Identifying a crystal with a given band gap among crystals of space group P1 that contain sulfur

Which of 10 crystals of space group P1 that contain sulfur has a band gap of 1.462 eV (tolerance 0.040 eV)? Candidates are evaluated sequentially with PBE in GPAW.

The following table lists the known mean atomic mass of each candidate.

```
candidate,mean atomic mass (u)
AlGaIn2SeS5,56.6
Mg3Zn3Hg2Se4S4,69.6
Ga2Se2S,65.9
TlAgTeS,118.0
SiGeTeS3,54.1
Ga4Se3S3,61.2
GeSnSb4S8,66.8
ScAgTeS,78.1
Ga4SeS5,51.8
Na3AgGe2S6,42.9
```

For crystals of space group P1 that contain sulfur, a smaller band gap is mostly found together with a higher mean atomic mass, according to earlier results. Candidates are chosen accordingly. Starting with GeSnSb4S8, the band gap is 1.246 eV. The result is too low. Next is a crystal with a lower mean atomic mass: AlGaIn2SeS5, with 56.6 u. It gives 0.475 eV. The rule of thumb fails for AlGaIn2SeS5, showing that mean atomic mass is an incomplete guide. Further candidates are evaluated. To bring the value up, I picked Na3AgGe2S6, with a lower mean atomic mass (42.9 u), and got 1.470 eV. Na3AgGe2S6 meets the target with 1.470 eV (target 1.462 eV), after three runs.